## Matching a target band gap within crystals of space group Cm

This entry searches 12 crystals of space group Cm for one whose band gap is 1.11 eV to within 0.07 eV. Candidates are calculated one after another with LDA, using VASP 6.6.1.

The mean atomic mass of every candidate is already known and is listed below.

| candidate | mean atomic mass (u) |
|---|---|
| WMoSeS3 | 76 |
| GeSnTe2 | 112 |
| Ga2Cd3SiO8 | 45 |
| ZrSiN2O | 33 |
| GePbSe3 | 103 |
| ScAlN2 | 25 |
| Al4CoNi3Si4 | 38 |
| Co2NiCu | 60 |
| TiZnTeO6 | 37 |
| Al4Ni8Bi3Sb | 83 |
| Y3Ga2In3N8 | 54 |
| Ge2Bi2Te5 | 133 |

Earlier results for crystals of space group Cm show that those with a higher mean atomic mass mostly have a smaller band gap, and this guides the choice of candidates.

Starting with Ge2Bi2Te5, the calculation gives 0.23 eV. As the result is too low, the search moves to a lower mean atomic mass and takes GePbSe3 (103 u), which comes out at 0.00 eV. The result for GePbSe3 moved away from the target, against the rule of thumb, so the mean atomic mass is clearly not all that counts. The search continues nonetheless. As the result is too low, the search moves to a lower mean atomic mass and takes Co2NiCu (60 u), which comes out at 0.00 eV. Since the result lies below the target, the next candidate should have a lower mean atomic mass. The crystal ScAlN2, with 25 u, gives 1.17 eV. The answer is therefore ScAlN2, with 1.17 eV, found in four runs.